**A target change in volume per atom among manganese-doped crystals that contain boron**

I wanted to find which of 9 manganese-doped crystals that contain boron has a change in volume per atom of -1.925 %, within 0.100 %, calculating the change in volume per atom for one candidate at a time with MACE-MPA-0 in MACE.

From earlier calculations I already have the distance to the site's neighbours for every candidate, as shown in the following table.

```
candidate  crystal structure                      defect  mean distance to neighbours (Å)
ScB2                  P6/mmm  Mn-doped, cell of 24 atoms                            2.457
ScNb2VB4                Amm2  Mn-doped, cell of 32 atoms                            2.258
Fe2CoNiB4                 Pm  Mn-doped, cell of 32 atoms                            2.131
FeB4                    Pnnm  Mn-doped, cell of 40 atoms                            2.136
OsB2                    Pmmn  Mn-doped, cell of 24 atoms                            2.154
ThWB4                   Cmmm  Mn-doped, cell of 24 atoms                            2.382
YCo2B2                I4/mmm  Mn-doped, cell of 25 atoms                            2.021
LaAl2Ru2B             P4/mmm  Mn-doped, cell of 24 atoms                            2.094
FeBO3                   R-3c  Mn-doped, cell of 40 atoms                            2.140
```

Among manganese-doped crystals that contain boron, earlier results indicate that a larger distance to the site's neighbours usually comes with a smaller change in volume per atom. This tells me which candidate to try.

I began with Mn-doped FeBO3, whose change in volume per atom I calculated as 0.755 %.

The result is above the target. Next came Mn-doped ThWB4, with a larger distance to the site's neighbours of 2.382 Å, which gave -1.961 %.

This is the crystal the search was meant to find, and no further candidates need checking.